The aim is a mean nearest-neighbour distance of 2.7273 Å for WMoTe4 (single layer), within 0.0006 Å. The biaxial strain in its plane required is searched for with PET-OMAD-S in UPET. No settings other than 0, +0.5, +1 and +2 % were considered in the runs.

Starting at 0 %, a value of 2.7155 Å is obtained. It is known that stretching a crystal usually moves its atoms apart. As the current value is too low, +1 % is run next and gives 2.7213 Å. From the last two runs, a straight line suggests about +2.03 %. The closest setting available is +2 %, which yields 2.7274 Å. The target of 2.7273 Å is met within the tolerance, and the search is stopped.